Exercise: at which biaxial strain in the (0001) plane does the volume per atom of HfTe2 (CdI2 type) reach 29.616 Å³, within 0.090 Å³? We answer this with PBE+D3(BJ) calculations in the unnamed code. Consider only -2, -1, 0, +1 and +2 %, since runs at any other setting are not possible here.

Start with -2 %. The result is 27.820 Å³. The current result is too low. It is known that stretching a crystal usually gives it more volume. The search therefore moves to 0 %, which gives 28.664 Å³. From the last two runs, a linear estimate gives +2.3 %. The run at the nearest setting, +2 %, yields 29.554 Å³. Since this agrees with the target 29.616 Å³ within the tolerance, the search stops here.

All runs are tabulated below in the order performed.

| strain (%) | volume per atom (Å³) |
|---|---|
| -2 | 27.820 |
| 0 | 28.664 |
| 2 | 29.554 |